In this exercise, we look for the biaxial strain in the (001) plane at which LaPd2As2 (I4/mmm) has a strain normal to the plane of -2.34 %, to within 0.30 %. The calculations use LDA in VASP. The settings you can choose from are -2, -1, +1 and +2 %, and nothing in between can be run.

We start at -2 % and get 2.62 %. We move to +1 %, since the value so far is too high and a crystal that is stretched in a plane usually gets thinner across it. This run gives -1.21 %. Fitting a straight line through the last two runs gives about +1.9 % for the target. The next run is therefore at +2 %, the nearest available setting, and gives -2.39 %. The result is within the tolerance, and the search is finished after three runs.